## Screening point defects in crystals that contain indium for a target change in volume per atom

To find a crystal among 10 point defects in crystals that contain indium whose change in volume per atom equals 2.7 % within 0.2 %, we calculated the change in volume per atom candidate by candidate using TPSS in VASP 6.6.1. The candidates and their distance to the site's neighbours, taken from earlier calculations, are summarised in the following table.

| candidate | crystal structure | defect | mean distance to neighbours (Å) |
|---|---|---|---|
| Sc3InN4 | I4/mmm | 25% C | 2.31 |
| Zr2InN | P6_3/mmc | 25% P | 2.51 |
| InIrBi | half-Heusler | Sb-doped, cell of 24 atoms | 2.73 |
| Ga6InSb7 | Imm2 | 14.3% Se | 2.61 |
| YSc2InN4 | P2/m | 25% O | 2.36 |
| InBi | P4/nmm | 25% Sn | 3.27 |
| Ga2InN3 | P6_3mc | As-doped, cell of 36 atoms | 2.42 |
| Ga2In2As3P | R3m | Sn-doped, cell of 32 atoms | 2.70 |
| GaInAsP | P3m1 | 25% Hg | 2.59 |
| In2Pt10AsP | Pmmm | 5% Ga | 2.86 |

Earlier results for point defects in crystals that contain indium show that those with a larger distance to the site's neighbours mostly have a smaller change in volume per atom, and this trend guided the choice among the candidates. The first candidate, GaInAsP with 25% Hg, gives a change in volume per atom of -0.6 %. This is below the target, so we turned to a crystal with a smaller distance to the site's neighbours, namely Sc3InN4 with 25% C (2.31 Å), which gives 2.6 %. The crystal thus meets the target of 2.7 % within the tolerance and is the one the search was aimed at.